The aim is to find the shear strain between [110] and [001] at which Si (diamond) has a band gap of 0.285 eV, to within 0.010 eV. Each trial setting is calculated with AM05 using ABINIT. Runs are available at 0, +1.12, +2.25 and +3.38 % and at no other settings.

At 0 %, the starting point, the calculation yields 0.494 eV. With the first run at a limit of the range and its value too high, the remaining choices all lie on one side. The run at +1.12 % yields 0.435 eV. From the last two results, a linear estimate places the target at roughly +4.0 %. The run at +3.38 %, the nearest available setting, yields 0.280 eV. The result is close enough to the target of 0.285 eV, and no further runs are needed.